At what pressure does the lattice parameter a of BaNi2As2 (I4/mmm) come to 4.0527 Å, within 0.0040 Å? To find out, calculations were run with MACE-MPA-0 in MACE. Calculations are available only at the settings 0, 4, 8 and 16 GPa.

A first calculation at 8 GPa gives a value of 4.0655 Å. The value so far is too high. Since pressure usually shortens the lattice parameters, the next run used 16 GPa, which gave 4.0500 Å. This is close enough to the target of 4.0527 Å, and the search stops. An interpolation between the calculated points places the exact value of 4.0527 Å at roughly 14.61 GPa.